The aim is to find, among 12 films with (11-20) faces, a crystal with a density of states near the Fermi level of 0.236 states/eV per atom, accepted within 0.030 states/eV per atom. Each candidate is calculated separately with PBEsol, using GPAW 26.7.0.

Earlier calculations provide the mean nearest-neighbour distance for every candidate, as shown in the following table.

```
candidate         crystal structure                     film  mean nearest-neighbour distance (Å)
Li3GaIn(11-20)                  R3m                    6.8 Å                               2.7264
LiCdSn(11-20)              P6_3/mmc                    4.8 Å                               2.9164
NiIrSi4(11-20)                 R-3m                    7.8 Å                               2.3604
SnGeSiC(11-20)                 P3m1                    5.6 Å                               2.0492
K2Sn2TeC(11-20)                P3m1                    3.8 Å                               2.7203
Y2In(11-20)                P6_3/mmc                    5.3 Å                               3.1757
Al3W2B10(11-20)                   –    8 Å, W at the surface                               1.9247
Y5Hf2B14(11-20)                   –  12 Å, Hf at the surface                               2.0564
Hf3Be2Sn5(11-20)                  –   8 Å, Be at the surface                               2.7984
FePdSi4(11-20)                 R-3m                    3.8 Å                               2.3144
Fe2TeSe(11-20)                P-6m2                    5.8 Å                               2.3816
CoAg(11-20)                    R-3m                    5.3 Å                               2.4371
```

The choice of candidates is guided by earlier results for films with (11-20) faces: there, a larger mean nearest-neighbour distance mostly comes with a higher density of states near the Fermi level. The first calculation is for SnGeSiC(11-20). Its density of states near the Fermi level comes out as 0.327 states/eV per atom. Because the value is too high, the search turns to Al3W2B10(11-20), which has a smaller mean nearest-neighbour distance (1.9247 Å). The calculation gives 0.237 states/eV per atom. This value matches 0.236 states/eV per atom within the tolerance, so this crystal is the one that was looked for.